The aim is to find the share of Ga replaced by Sc at which Al2Ga3InN6 (Cm) has a lattice parameter b of 3.2832 Å, to within 0.0080 Å. Calculations use PBE in the unnamed code. The available runs cover 0, 33.3, 66.7 and 100 % and no other settings.

A first run at 66.7 % yields 3.3428 Å. This is too high, and one run does not show which way to go. A second run at 0 % gives 3.2392 Å. The straight line through the last two results meets the target at roughly 28 %. Running at the nearest setting, 33.3 %, gives 3.2834 Å. This is within the tolerance, so the search stops here.